Which biaxial strain in the (0001) plane gives TiSiC2 (P6_3mc) a minimum direct gap of 1.05 eV? We accept any result within 0.01 eV. To find out, we run LDA calculations in SIESTA. The crystal structures were relaxed before these calculations. This was done with another method, PBE. Only the following settings can be chosen for a run: -1.5, 0, +1.5 and +3 %.

The first run is at 0 %. It gives 0.96 eV.

The value falls short of the target. To learn which way to go, we need another point. At +3 % we obtain 1.05 eV. This is within the tolerance. So the search stops here.